### Screening crystals that contain lutetium for a target effective hole mass

Among 11 crystals that contain lutetium, a crystal with an effective hole mass of 0.530 mₑ, within 0.080 mₑ, was sought. Candidates were calculated one after another using PBE in the unnamed plane-wave code. Earlier calculations had already given band gap for every candidate. These values are listed below.

| candidate | band gap (eV) |
|---|---|
| NaLuTi2O6 (Amm2) | 2.529 |
| LuAgSeS (I4_1md) | 0.750 |
| LuTaO4 (P1) | 3.221 |
| LuSc2AlO6 (R3) | 4.403 |
| LaLuAl2O6 (I-42m) | 3.881 |
| LaLuO3 (R-3c) | 3.916 |
| LuHS (P4/nmm) | 0.431 |
| LuScAl2O6 (P2_1/c) | 3.017 |
| RbKLu2S4 (C2/m) | 2.343 |
| Lu2AlGaO6 (R3) | 4.061 |
| LuYAl2O6 (P4/mmm) | 2.961 |

In earlier results for crystals that contain lutetium, a larger effective hole mass was mostly found where the band gap was larger. This trend guided the search.

The first candidate was Lu2AlGaO6, with an effective hole mass of 2.528 mₑ.

Being too high, the value called for a crystal with a smaller band gap. LuAgSeS, at 0.750 eV, was chosen and gave 0.542 mₑ.

With a result within the tolerance around the target of 0.530 mₑ, this crystal was taken as the match after two runs.